I ask which of 10 single layers has an effective hole mass of 0.8 mₑ, within 0.1 mₑ, and calculate the effective hole mass for one candidate at a time with PBEsol in GPAW 26.7.0. Before these calculations I relaxed the crystal structures with a different method, r2SCAN+D3(BJ).

From earlier calculations, the candidates have the band gaps shown here.

```
candidate   band gap (eV)
Hf3SeS5               1.1
MoSe2                 1.5
MoTeSe                1.3
HfS2                  1.1
GaInTeSe              1.6
BiTeCl                1.8
GaInS2                1.9
Mo4Se7S               1.5
BiSbTeSe2             0.8
Pt2SnSe4S2            1.7
```

In earlier results for single layers, crystals with a larger band gap mostly had a larger effective hole mass. I rely on this when picking the next candidate. I start with HfS2 and obtain 0.2 mₑ. The value falls short of the target. Next comes MoTeSe, with a larger band gap of 1.3 eV, and it gives 0.8 mₑ. This crystal fits 0.8 mₑ, and it ends the search after two runs.